**Tuning the density of SiSn (wurtzite) by pressure**

Which pressure brings the density of SiSn (wurtzite) to 4.575 g/cm³, within 0.010 g/cm³? PET-MAD-S 1.6+D3(BJ) calculations in UPET are made at several settings to find out. The available settings are limited to 0, 1, 2 and 4 GPa.

Starting at 0 GPa gives a value of 4.509 g/cm³.

It is known that pressure raises the density. The value so far being too low, 2 GPa was chosen next and gave 4.651 g/cm³.

A linear estimate from the last two results puts the target near 0.9 GPa. The closest setting is 1 GPa, which gives 4.582 g/cm³.

The target of 4.575 g/cm³ is met within the tolerance, and the search is complete.